The search covers 8 crystals of space group P3m1. Elastic constant C33 is calculated successively with SevenNet-0 in SevenNet until a value within 9.00 GPa of 305.50 GPa is found.

Table: mean nearest-neighbour distance per candidate, from earlier calculations.

| candidate | mean nearest-neighbour distance (Å) |
|---|---|
| Mn3TeS2 | 2.49 |
| InBP2 | 2.12 |
| NiAg2Pt | 2.68 |
| AlB3P2N2 | 1.78 |
| AlTlAsP | 2.51 |
| Mg6TeSeS4 | 2.51 |
| Al2NiCu | 2.49 |
| Mn3Ni2PtSb3 | 2.56 |

The choice of the next candidate follows a trend seen in earlier results for crystals of space group P3m1: a larger mean nearest-neighbour distance mostly comes with a lower elastic constant C33. The search starts with AlTlAsP, which gives 93.67 GPa. Since the value is below the target, AlB3P2N2 is chosen for its smaller mean nearest-neighbour distance (1.78 Å). Result: 370.59 GPa. The result exceeds the target. The next choice, InBP2, has a larger mean nearest-neighbour distance of 2.12 Å and gives 162.87 GPa. The search ended without a match. Based on the results so far and the rule that guided the search, the wanted crystal should have a mean nearest-neighbour distance between 1.78 Å and 2.12 Å. None of the untried candidates lies in that range. The closest result was that of AlB3P2N2, at 370.59 GPa.